### Dependence of the band gap of Cd2TeSe (P3m1) on biaxial strain in the (0001) plane

The biaxial strain in the (0001) plane at which Cd2TeSe (P3m1) attains a band gap of 1.40 eV, within 0.01 eV, is sought through calculations with mBJ in VASP. The calculations use structures relaxed earlier with PBE. The runs are restricted to -3, -1.5, 0, +1.5 and +3 %.

Initially, at −1.5 %, the value is 1.31 eV. The value is too low, and one run does not show which way to go, so +1.5 % is tried next: 1.40 eV. The result matches the target of 1.40 eV within the tolerance, so the search ends after two runs.